Which of 14 crystals that contain gallium has a band gap of 2.7 eV, within 0.1 eV? Each candidate is calculated in turn. The calculations use LDA in CP2K. The structures used here come from an earlier relaxation with PBEsol. The mean atomic mass needs no calculation here. The known values are listed below.

```
candidate          mean atomic mass (u)
AlGa3O6 (Cm)                         33
AlGa3As4N8 (P3m1)                    40
Ga2Ag2SeS3 (P1)                      66
Al2GaInP4 (R3m)                      45
Ga3InP4 (P-43m)                      56
Ga3In2N5 (R3m)                       51
Al2GaInBP5 (R3m)                     40
Al2Ga (C2/c)                         41
Al2GaN3 (Cm)                         28
GaFe6Sn (P4/mmm)                     65
ScGaInN3 (P3m1)                      45
AlGa3SbP3 (P3m1)                     56
NaGaO2 (R-3m)                        31
AlGa3As2P2 (R3m)                     56
```

Earlier results for crystals that contain gallium show a trend. Those with a higher mean atomic mass mostly have a smaller band gap. This guides the choice. The rule applies only to crystals that contain gallium.

The opening candidate is NaGaO2, with a result of 3.1 eV. This lies above the target. The search moves to a higher mean atomic mass. The candidate is AlGa3O6 (33 u), and it gives 2.6 eV. The match is found. The search ends here, after two runs.